For Si3Ge3N8 (R3), the biaxial strain in the (0001) plane giving a volume per atom of 10.375 Å³, within 0.030 Å³, was sought. The runs used PBEsol in GPAW. Runs were available for -3.6, -2.4, -1.2 and 0 %, and only for these.

The first run, at 0 %, gave 10.547 Å³.

The result up to this point was too high, and stretching a crystal usually gives it more volume. The search accordingly moved to -1.2 %, where the value was 10.360 Å³. This was within the tolerance, and the search ended after two runs.